Selection of a crystal by ionisation energy from films with (010) faces

Which of 11 films with (010) faces comes to an ionisation energy of 5.3 eV, within 0.1 eV, was determined through successive PBEsol calculations in VASP 6.6.1, one candidate per run. The underlying structures are those obtained from an earlier relaxation with PBE. For each candidate, the band gap had already been calculated. These values are as follows.

```json
[
  {"candidate": "BeCd2Se2S(010)", "crystal structure": "Imm2", "film": "6.1 Å", "band gap (eV)": 1.318},
  {"candidate": "GaInS3(010)", "crystal structure": "Cm", "film": "7.6 Å", "band gap (eV)": 1.635},
  {"candidate": "Li2PdO2(010)", "crystal structure": "Immm", "film": "7.6 Å", "band gap (eV)": 0.830},
  {"candidate": "GeSnN2(010)", "crystal structure": "Ima2", "film": "11.7 Å", "band gap (eV)": 0.580},
  {"candidate": "MgSiP2(010)", "crystal structure": "Pna2_1", "film": "4.0 Å", "band gap (eV)": 1.658},
  {"candidate": "Sc3Al2N5(010)", "crystal structure": "Immm", "film": "8.9 Å", "band gap (eV)": 0.641},
  {"candidate": "NaAlO2(010)", "crystal structure": "Pna2_1", "film": "7.1 Å", "band gap (eV)": 2.943},
  {"candidate": "ZnCdHgTe3(010)", "crystal structure": "Cm", "film": "4.6 Å", "band gap (eV)": 1.712},
  {"candidate": "SiO2(010)", "crystal structure": "Pna2_1", "film": "10.7 Å", "band gap (eV)": 3.591},
  {"candidate": "YTaO4(010)", "crystal structure": "P2/c", "film": "16.6 Å", "band gap (eV)": 4.069},
  {"candidate": "TiO2(010)", "crystal structure": "Pnma", "film": "7.5 Å", "band gap (eV)": 3.185}
]
```

Among films with (010) faces, a larger band gap has in earlier results mostly gone with a higher ionisation energy, which served as a guide in choosing the next candidate.

The search begins with GeSnN2(010), which gives 4.5 eV.

Too low a value calls for a larger band gap, so BeCd2Se2S(010), with 1.318 eV, follows and gives 5.2 eV.

Its result meets the target of 5.3 eV within the tolerance, which identifies it as the crystal sought.